Among 16 films that contain hafnium, we look for one with a density of states near the Fermi level of 0.47 states/eV per atom, within 0.04 states/eV per atom. The density of states near the Fermi level is calculated with PBEsol in VASP 6.6.1 for one candidate after another. The mean nearest-neighbour distance of each candidate is known from earlier calculations and is listed below.

```
candidate         crystal structure                    film  mean nearest-neighbour distance (Å)
Hf2Al3Cu(010)                    Cm                   4.3 Å                                2.673
Zr2HfTi3N6(100)                C2/m                  14.0 Å                                2.096
Zr2Hf2CN3(11-20)              P-3m1                   4.7 Å                                2.112
Hf2TiC2O(110)                I4/mmm                   4.5 Å                                2.145
HfTa(11-20)                    R-3m                   6.1 Å                                2.808
ScHf5(10-10)                  P-62m                   9.5 Å                                3.007
Hf2VRh(110)                  P4/mmm                   6.8 Å                                2.718
ZrHfCN(11-20)                  P3m1                   9.6 Å                                2.181
ZrHfIn2(010)                 P2_1/m                   8.2 Å                                2.879
HfTiNi2(001)                      –  8 Å, Ti at the surface                                2.447
HfB2(11-20)                  P6/mmm                   9.4 Å                                2.000
Hf2NiCu(010)                   Amm2                   8.1 Å                                2.558
Hf3AlN(110)                    Cmcm                   6.3 Å                                2.258
HfCu(110)                 CsCl type                   6.8 Å                                2.710
Hf4NbC3N2(010)                 Imm2                   9.0 Å                                2.176
HfNi(010)                      Cmcm                  19.4 Å                                2.602
```

A useful guide comes from earlier results for films that contain hafnium. Those with a larger mean nearest-neighbour distance mostly have a higher density of states near the Fermi level, so we pick candidates with this in mind. The first candidate is Hf2VRh(110), and its density of states near the Fermi level comes out as 1.56 states/eV per atom. The value lies above the target. Moving to a smaller mean nearest-neighbour distance, we calculate HfB2(11-20), whose mean nearest-neighbour distance is 2.000 Å, and get 0.48 states/eV per atom. This value is within the tolerance, so this crystal is the one we wanted.